**Screening crystals of space group P6_3mc by net spin moment per atom outside the frozen 4f shells**

This exercise looks for a net spin moment per atom outside the frozen 4f shells of 2.21 μB, within 0.03 μB, among 9 crystals of space group P6_3mc. Candidates are run one after the other with PBE+U in VASP.

The table below lists the volume per atom of each candidate from earlier calculations.

```
candidate    volume per atom (Å³)
Li4Eu3TmSn4                  26.3
Pr4Eu3Ir3                    30.6
Eu3Ho5MnGa3                  27.5
EuTmNiAs2                    22.1
GdTmNiP2                     19.1
Eu3Dy5Ga3Co                  26.9
Eu3Ho5Ga3Fe                  26.9
GdErNiSb2                    24.3
Nd4Eu3Hg3                    34.4
```

Earlier results for crystals of space group P6_3mc suggest a rule. Those with a larger volume per atom mostly show a larger net spin moment per atom outside the frozen 4f shells, and this steers the choice.

The search begins with EuTmNiAs2, which gives 1.40 μB.

The result falls short of the target. We pick a crystal with a larger volume per atom, Pr4Eu3Ir3 at 30.6 Å³, and obtain 2.17 μB.

We need a higher value and therefore a larger volume per atom. The next candidate, Nd4Eu3Hg3 (34.4 Å³), yields 2.21 μB.

With this result the target of 2.21 μB is met, and the search among the crystals is complete.